Target: a density of 8.60 g/cm³ ± 0.01 g/cm³ for Fe7Co (Immm). The setting varied is biaxial strain in the (001) plane, and each run is a PBEsol calculation in the unnamed code. The available settings are limited to -0.5, 0, +0.5 and +1 %.

Starting at 0 %, the value obtained is 8.54 g/cm³.

The current value is too low, and stretching a crystal usually lowers its density. The search therefore continued with −0.5 %, which produced 8.59 g/cm³.

This meets the target within the tolerance, and the search finished after two runs.